### A search among crystals that contain niobium for a given mean nearest-neighbour distance

Among 14 crystals that contain niobium, one with a mean nearest-neighbour distance of 2.758 Å, within 0.030 Å, is sought. Candidates are calculated one at a time with r2SCAN in the unnamed code.

The candidates and their known mean atomic mass are these:

| candidate | structure | mean atomic mass (u) |
|---|---|---|
| Ta2NbMoC3 | Pm | 84 |
| TaNbCoRu5 | Immm | 105 |
| NbMoSi3C5 | Cm | 33 |
| KNbO3 | R3m | 36 |
| TaNbP2O10 | Pm | 35 |
| NbPt2 | I4/mmm | 161 |
| Hf3NbC4 | Pm-3m | 85 |
| NbSi4C5 | I-4m2 | 27 |
| TiNbN2 | R3m | 42 |
| Nb2PC | P6_3/mmc | 57 |
| ZrNbMoC2 | R3m | 61 |
| Ta2Nb3N5 | C2/m | 71 |
| KLiNb2O6 | R3 | 33 |
| Nb2V2Si4As3P | I4mm | 55 |

The choice is guided by earlier results for crystals that contain niobium, in which the mean nearest-neighbour distance is mostly larger where the mean atomic mass is higher.

The search starts with Nb2PC, which gives 2.316 Å.

This result is too low, so a crystal with a higher mean atomic mass is taken next: TaNbCoRu5, with a mean atomic mass of 105 u. It gives 2.711 Å.

Since the result is too low, NbPt2 is taken next, with its higher mean atomic mass of 161 u. It gives 2.749 Å.

The crystal sought is thus found, its value meeting the target of 2.758 Å within the tolerance.